The objective was an ionisation energy of 8.5 eV, within 0.2 eV, from one of 10 films with (001) faces. Candidates were calculated one after another in VASP with SCAN. The crystal structures had been relaxed with PBE beforehand. Values of band gap for all candidates, taken from previous calculations, were as follows.

```
candidate	crystal structure	film	band gap (eV)
Hf2Ge3O10(001)	–	7 Å, Hf at the surface	1.9
Ti2Ge3O10(001)	–	7 Å, Ti at the surface	1.9
SiO2(001)	P4_12_12	8.9 Å	4.0
ZrO2(001)	I4_1/amd	13.5 Å	3.6
Si(001)	diamond	9.6 Å, H-capped	1.6
SnTe(001)	rock salt	16.0 Å	0.3
Mg2ZnO3(001)	Immm	18.1 Å	1.9
SiGeO4(001)	P2_1/c	9.4 Å	3.2
Si5S2O8(001)	–	9 Å, S at the surface	3.3
GeO2(001)	P4_12_12	7.3 Å	2.3
```

Earlier results for films with (001) faces showed that those with a larger band gap mostly had a higher ionisation energy. This trend was used to choose the next candidate.

The search started with SiGeO4(001), which gave 7.6 eV.

Too low. The next candidate, ZrO2(001), had a larger band gap (3.6 eV) and gave 6.2 eV.

Against expectation from the band gap, the result for ZrO2(001) moved away from the target. The search was continued. Since the value fell short of the target, SiO2(001) was chosen for its larger band gap of 4.0 eV. The result was 8.5 eV.

This crystal satisfied the criterion, and the search was closed.